# Finding the share of Ni replaced by Co that gives InFeNi6 (P4/mmm) a chosen lattice parameter a

Using PBEsol in VASP 6.6.1, we search for the share of Ni replaced by Co at which the lattice parameter a of InFeNi6 (P4/mmm) equals 3.5960 Å, give or take 0.0005 Å. Calculations are available only at 0, 4.17, 8.33 and 16.67 %, so the answer has to be one of these settings.

At 4.17 %, the starting point, the result is 3.5980 Å.

The result lies above the target, and the direction is not yet known, so we add a run at 8.33 %. It gives 3.5959 Å.

This is within the tolerance, so the search ends here.